Searching crystals that contain gold for a target density

Target: a density of 6.120 g/cm³, within 0.300 g/cm³. Candidates: 10 crystals that contain gold. Method: PBE+D3(BJ) in CP2K, one candidate per run. Each candidate's mean atomic mass is known in advance and listed below.

\begin{tabular}{lrr}
\hline
candidate & structure & mean atomic mass (u) \\
\hline
Ag2AuSn3 & Fmm2 & 128.1 \\
InAu & R-3m & 155.9 \\
CuAuICl & Pmm2 & 105.7 \\
In3Ag2Au & Amm2 & 126.2 \\
AlInAuAs3 & Cm & 93.9 \\
CdAu & CsCl type & 154.7 \\
AgAu & P4/mmm & 152.4 \\
CuAu2 & P-3m1 & 152.5 \\
GaAuTeS & R3m & 106.6 \\
InAuSb2 & P3m1 & 138.8 \\
\hline
\end{tabular}

In earlier results for crystals that contain gold, those with a higher mean atomic mass mostly have a higher density. The choice of candidate follows this trend. For GaAuTeS, the first candidate, the density comes out as 6.910 g/cm³. Too high, so the search moves to a lower mean atomic mass and takes CuAuICl (105.7 u), which yields 7.366 g/cm³. For CuAuICl, the result moved away from the target. The mean atomic mass is only a rough guide, and another candidate comes next. A lower mean atomic mass should lower the result, so AlInAuAs3 (93.9 u) follows and gives 6.198 g/cm³. This crystal is the one sought, and the search ends.